## A target density among crystals that contain arsenic

The search covers 11 crystals that contain arsenic. The goal is a density within 0.10 g/cm³ of 5.17 g/cm³, computed with PBEsol in the unnamed plane-wave code for one candidate after another. The mean atomic mass of each candidate is already known:

```
candidate       structure  mean atomic mass (u)
Ga3AsP2             P-4m2                    58
Zr4As4C            I4/mmm                    75
Ga2In2AsP3             Cm                    67
AlGa2AsN2              Pm                    45
Al3GaIn5Sb3As6       P31m                    86
K4CdAsP               R3m                    54
Mg4As2Se            P-6m2                    47
EuFe2As2           I4/mmm                    83
CaTiAsBr             Pmm2                    61
AlGa3In2SbAs5          Cm                    80
Ga6Sb5As               Cm                    92
```

In earlier results on crystals that contain arsenic, the density was mostly higher for those with a higher mean atomic mass. This trend guides the choice.

1. The first candidate is CaTiAsBr, with a density of 4.49 g/cm³.
2. Since the value falls short of the target, we pick Ga2In2AsP3, with a higher mean atomic mass of 67 u. Its result is 4.79 g/cm³.
3. Drawing a straight line through the last two points gives a mean atomic mass of about 75 u for the target. Zr4As4C, with 75 u, is the nearest remaining candidate and gives 4.85 g/cm³.
4. The value is too low. Moving to a higher mean atomic mass, we take AlGa3In2SbAs5, whose mean atomic mass is 80 u, and obtain 5.24 g/cm³.

The result meets the target, so this crystal ends the search.